Searching crystals that contain tin for a target band gap

Calculations with GPAW at the r2SCAN level are applied to 12 crystals that contain tin, one at a time, to find a crystal whose band gap is 1.10 eV within 0.10 eV. The structures had been optimised beforehand with PBEsol, a different method from that of the present calculations. Each candidate's mean atomic mass, known from the outset, is collected in the table that follows.

```
candidate    structure  mean atomic mass (u)
CdSnPbCl6         P312                 72.34
Sr2HfSnO6       P4/mmm                 56.84
Si3Sn              R3m                 50.74
HfZn2SnO6           R3                 52.40
SnP        zinc blende                 74.84
SnC        zinc blende                 65.36
Si2SnO6           C222                 30.10
Ag2SnCl6         Fm-3m                 60.79
WSn2            P6_222                140.42
Cs4SnS4          P-43m                 86.51
GeSnS2              Pm                 63.86
NiAuPdSn          P3m1                120.20
```

Since earlier results for crystals that contain tin show that those with a higher mean atomic mass mostly have a smaller band gap, the mean atomic mass of each candidate offered a guide to where its band gap would lie.

Calculated first, SnP has a band gap of 0.00 eV. Because the last value is too low, HfZn2SnO6 is chosen next for its lower mean atomic mass of 52.40 u, yielding 3.38 eV. A straight line through the last two points indicates a mean atomic mass of about 67.54 u, and SnC, whose mean atomic mass of 65.36 u is the nearest among the rest, returns 1.06 eV. The crystal thus satisfies the requirement, and the search concluded after three runs.